**Finding the share of In replaced by Al that gives In2O3 (R-3c) its target density**

At which share of In replaced by Al does the density of In2O3 (R-3c) hit 4.8 g/cm³, within 0.2 g/cm³? We find out by running RPBE calculations in GPAW 26.7.0. For this study, runs are limited to 0, 25, 50, 75 and 100 %, with nothing in between.

The first run, at 0 %, gives 6.8 g/cm³. Too high at the very first setting, which was already at the edge of the range. So the search can only continue on one side, and 25 % is the next stop. It returns 6.3 g/cm³.

A straight line through the last two runs reaches the target at about 100 %. The nearest available setting is 100 %, which gives 3.7 g/cm³. From the last two runs, a linear estimate lands at about 68 %. The closest setting we can use is 75 %. Result: 4.8 g/cm³. That is inside the tolerance, so the search stops here after four runs.